Which of the crystals that contain molybdenum meets the minimum direct gap target

The question is which of 9 crystals that contain molybdenum reaches a minimum direct gap of 1.47 eV, within 0.02 eV. Candidates are calculated one after another using r2SCAN+D3(BJ) in GPAW.

From earlier calculations, volume per atom for each candidate is as follows.

| candidate | volume per atom (Å³) |
|---|---|
| MoS2 (R3m) | 17.794 |
| W3MoSeS7 (Pm) | 18.257 |
| MoS2 (P6_3/mmc) | 17.863 |
| MoSe2 (P6_3/mmc) | 20.401 |
| WMoSe4 (Pmma) | 20.481 |
| WMo2S6 (P-6m2) | 18.419 |
| MoTeS (P6_3mc) | 21.080 |
| MoSeS (C2/m) | 19.200 |
| WMoSe3S (P3m1) | 19.756 |

For crystals that contain molybdenum, earlier calculations found a smaller minimum direct gap mostly where the volume per atom is larger. The next candidate is picked on that basis. MoS2 (P6_3/mmc) is calculated first and gives 1.74 eV. The value lies above the target. A larger volume per atom is called for, and MoSeS, at 19.200 Å³, gives 1.58 eV. A straight line through the last two results puts the target at a volume per atom of about 20.119 Å³. Of those left, MoSe2 comes nearest (20.401 Å³) and gives 1.49 eV. This is the crystal sought, and the search ends.